The biaxial strain in the (0001) plane required for a given minimum direct gap of Al3GaO6 (R-3)

For Al3GaO6 (R-3), the biaxial strain in the (0001) plane is sought at which the minimum direct gap equals 4.82 eV, within 0.02 eV. Calculations with PBE, carried out in GPAW 26.7.0, provide the answer. Before these calculations, the structures were relaxed with a different method, PBEsol. Calculations can be performed only at the following settings: -2, -1, 0, +1 and +2 %.

A first calculation at 0 % yields 4.71 eV. As the result is too low and its dependence on the setting is not yet known, a second run is carried out at +2 %. The value obtained is 4.43 eV.

A linear estimate from the last two results places the target near -0.8 %. The run is therefore made at -1 %, the closest setting available, and yields 4.82 eV. The deviation from the target is within the tolerance, and the search ends here.